We look for a formation energy of −0.406 eV/atom, to within 0.090 eV/atom, among 11 crystals that contain zinc, calculating the candidates one by one with PBE in GPAW 26.7.0. From earlier calculations, the mean nearest-neighbour distance of each candidate is already known, and the table below lists these values.

```json
[
  {"candidate": "ZnIr2Si2", "structure": "P-3m1", "mean nearest-neighbour distance (Å)": 2.423},
  {"candidate": "Zn7Hg2Te6S3", "structure": "Cm", "mean nearest-neighbour distance (Å)": 2.538},
  {"candidate": "ZnCdSeS", "structure": "I2_12_12_1", "mean nearest-neighbour distance (Å)": 2.456},
  {"candidate": "LiZnF3", "structure": "Pnma", "mean nearest-neighbour distance (Å)": 1.983},
  {"candidate": "Ca2ZnCdO4", "structure": "P4/mmm", "mean nearest-neighbour distance (Å)": 2.347},
  {"candidate": "MgZnGe2O4", "structure": "Cmmm", "mean nearest-neighbour distance (Å)": 2.171},
  {"candidate": "Zn2SiGeAs4", "structure": "I-4", "mean nearest-neighbour distance (Å)": 2.428},
  {"candidate": "Cs2Zn3TeN2", "structure": "P6/mmm", "mean nearest-neighbour distance (Å)": 2.500},
  {"candidate": "Zn4GaCdOs2", "structure": "R-3m", "mean nearest-neighbour distance (Å)": 2.649},
  {"candidate": "ZnCdSi", "structure": "P-6m2", "mean nearest-neighbour distance (Å)": 2.621},
  {"candidate": "ZnSi2GeP4", "structure": "I-4", "mean nearest-neighbour distance (Å)": 2.311}
]
```

Within crystals that contain zinc, earlier results show the mean nearest-neighbour distances and formation energies mostly rising together, with a larger mean nearest-neighbour distance usually meaning a higher formation energy. This is what guides our choice.

Starting with Zn4GaCdOs2, we get 0.327 eV/atom. The value is too high. Cs2Zn3TeN2 has a smaller mean nearest-neighbour distance, namely 2.500 Å, so it comes next, giving −0.133 eV/atom. The straight line through the last two results meets the target at a mean nearest-neighbour distance of about 2.412 Å, so ZnIr2Si2, with 2.423 Å, comes next. It gives −0.408 eV/atom. This is the crystal we were looking for, and the search ends here.